This section follows a search for the biaxial strain in the (001) plane at which the in-plane stress of Sc2Ni3Ru3C2 (P-4m2) equals 5.3 GPa within 0.7 GPa, using PBE in the unnamed plane-wave code. The calculations can only be run at the following settings: -2, -1, +1 and +2 %.

Our first run is at −1 %. It gives −4.0 GPa.

Our current result is too low. We know from physics that more stretching needs more tensile stress. This points to +1 % as the next setting, and the calculation gives 3.7 GPa.

We continue in the same direction to +2 %, since the last step did not go far enough, and obtain 7.1 GPa.

Since +1 % and +2 % are adjacent settings and the target of 5.3 GPa lies between their results, the search cannot be refined any further. Neither result is within the tolerance. We report +1 % as the closer one, with 3.7 GPa. Drawing a straight line between the two results, the target would be reached at about +1.5 %.